**Adjusting strain along [110] under uniaxial stress to reach a specified Fermi velocity in Ta (bcc)**

Target: a Fermi velocity of 6.091 ×10⁵ m/s (tolerance 0.009 ×10⁵ m/s) for Ta (bcc), to be reached by adjusting the strain along [110] under uniaxial stress. Method r2SCAN, code GPAW. The choice of setting is restricted to 0, +0.8, +1.6 and +2.4 %.

The search begins at +1.6 %, which gives 6.034 ×10⁵ m/s. The value is too low, and a single point gives no direction. A second run at +0.8 % gives 6.095 ×10⁵ m/s. That meets the target of 6.091 ×10⁵ m/s. Search complete. Between the runs, an interpolation puts exactly 6.091 ×10⁵ m/s at about +0.852 %.